We search 13 crystals of space group P6_3/mmc for a maximum zone-centre phonon frequency without LO shift of 705 cm⁻¹, within 20 cm⁻¹. Each candidate is calculated in turn with r2SCAN+D3(BJ)-ATM in the unnamed code.

For each candidate, the volume per atom from earlier calculations is shown in the table.

| candidate | volume per atom (Å³) |
|---|---|
| WS2 | 18.2 |
| ScAuO2 | 13.7 |
| AlCuS2 | 18.3 |
| AlCuO2 | 9.8 |
| InS | 26.6 |
| LaGaAu | 23.5 |
| LiO | 7.8 |
| RbScO2 | 16.3 |
| AlCuSe2 | 21.7 |
| LiScO2 | 12.4 |
| MoS2 | 18.1 |
| LiNbO2 | 9.4 |
| CuScO2 | 12.6 |

The choice is guided by earlier results for crystals of space group P6_3/mmc. In these, the maximum zone-centre phonon frequency without LO shift is mostly lower where the volume per atom is larger.

A first calculation on AlCuS2 gives 510 cm⁻¹. The result falls short of the target. We move to ScAuO2, with a smaller volume per atom of 13.7 Å³, and get 700 cm⁻¹. This is the crystal sought. The search ends after two runs.